## Tuning the mean nearest-neighbour distance of Co3Ni4Cu3 (P3m1) by biaxial strain in the (0001) plane

I wanted to know at which biaxial strain in the (0001) plane the mean nearest-neighbour distance of Co3Ni4Cu3 (P3m1) reaches 2.4233 Å, within 0.0020 Å. I answered this with calculations using r2SCAN in the unnamed plane-wave code. Only the settings -2, -1, 0, +1 and +2 % are open to calculation here.

A first calculation at 0 % gives 2.4562 Å.

So far the value is too high. Since stretching a crystal usually moves its atoms apart, I moved to -1 %, which gives 2.4433 Å.

Taking the last two runs and joining them by a straight line gives about -2.6 % for the target. Running -2 %, the closest available, gives 2.4238 Å.

That is close enough to 2.4233 Å. The search ends at -2 %, with 2.4238 Å.

The table below records every run, in the order in which I performed them.

```
strain (%)  mean nearest-neighbour distance (Å)
0                                        2.4562
-1                                       2.4433
-2                                       2.4238
```